### Finding a crystal with a given mean nearest-neighbour distance among crystals of space group P4/nmm

Here is the question. Which of these 15 crystals of space group P4/nmm has a mean nearest-neighbour distance of 2.18 Å, within 0.04 Å? We calculate the mean nearest-neighbour distance one candidate at a time, with PBE in VASP. One thing is known in advance: the mean atomic mass. This table gives it for each candidate.

| candidate | mean atomic mass (u) |
|---|---|
| LaFeSi | 74.28 |
| BaBrCl | 84.23 |
| TiNbC2 | 41.20 |
| CsNaSe | 78.29 |
| LiBe2GePb | 60.96 |
| NiPdGe | 79.25 |
| LiGdSO | 53.06 |
| CoIr | 125.58 |
| CoNiSn4 | 98.74 |
| Zn2Sb | 84.17 |
| NaFeAs | 51.25 |
| SrTiN2 | 40.88 |
| LaPd2Sb2 | 119.05 |
| ZrVN | 52.06 |
| LaMnSbO | 82.90 |

For crystals of space group P4/nmm, a higher mean atomic mass mostly goes with a larger mean nearest-neighbour distance. That is what earlier results show. So it guides which candidate we pick.

1. We start with Zn2Sb. The result is 2.84 Å.
2. The value is above the target. Next comes a crystal with a lower mean atomic mass: SrTiN2, at 40.88 u. Its result is 2.09 Å.
3. The last two results define a straight line. That line reaches the target near a mean atomic mass of 46.07 u. So we take TiNbC2, at 41.20 u, and get 2.16 Å.

This meets 2.18 Å within the tolerance. So the search has found its crystal.